Among 14 crystals of four elements, a crystal with a volume per atom of 16.131 Å³ is sought, within a tolerance of 0.400 Å³. Each candidate is calculated in turn, with PBE in CP2K. The mean atomic mass of each candidate, known beforehand, is given in the table below.

| candidate | structure | mean atomic mass (u) |
|---|---|---|
| Li2TaSbO6 | P4/m | 41.26 |
| HfTiSiGe | Pm | 81.77 |
| GeSnPb7C7 | P3m1 | 107.86 |
| CaTi2SnO6 | Amm2 | 35.05 |
| NaLiCO3 | C2/m | 14.99 |
| HfCo2MoSi2 | Pmc2_1 | 74.75 |
| CaOsSeO2 | P4/mmm | 68.26 |
| AlGaInN3 | P3m1 | 42.26 |
| Zr2HfSnO8 | C222 | 50.64 |
| Ba2NbSnO6 | P4/mmm | 58.23 |
| TiAlRuW | F-43m | 89.94 |
| Li2TaAsO6 | P4/m | 36.57 |
| ZrPbSeO2 | P4mm | 81.88 |
| Sr2SnPbO6 | Fm-3m | 59.71 |

For crystals of four elements, previous results indicate that the volume per atom is mostly larger when the mean atomic mass is higher. This is used to order the candidates. Starting with Zr2HfSnO8, the result was 14.555 Å³. The value lies below the target. The next calculation was for CaOsSeO2, which has a higher mean atomic mass (68.26 u), and the result was 16.754 Å³. The straight line through the two latest results met the target at a mean atomic mass of about 63.27 u, and Sr2SnPbO6, at 59.71 u, was the nearest candidate left. It gave 15.148 Å³. The search ends here without a match. On the results so far and the rule that guided the search, the wanted crystal should have a mean atomic mass between 59.71 u and 68.26 u, yet none of the untried candidates falls in that range. The closest result was that of CaOsSeO2, at 16.754 Å³.